We wish to identify which of 8 crystals of space group Pmn2_1 comes within 0.050 Å of a lattice parameter c of 6.318 Å. Each candidate is calculated separately in SIESTA with PW91.

Before we begin, we collect the known values of mean atomic mass for all candidates in a table.

| candidate | mean atomic mass (u) |
|---|---|
| Ir2SiGe | 121 |
| Pd2SiGe | 78 |
| HfTiN | 80 |
| Al2CoNi | 43 |
| YTi2AuO6 | 48 |
| MgZnTe2 | 86 |
| CoNiGe2 | 66 |
| YTi2CuO6 | 34 |

Among crystals of space group Pmn2_1, a higher mean atomic mass has mostly gone together with a larger lattice parameter c in earlier results. This helps us decide which candidate to try next.

We begin with HfTiN. Its lattice parameter c comes out as 5.111 Å.

Since the value is too low, the next candidate should have a higher mean atomic mass. We take Ir2SiGe (121 u) and find 6.348 Å.

This crystal meets the target within the tolerance, which concludes the search.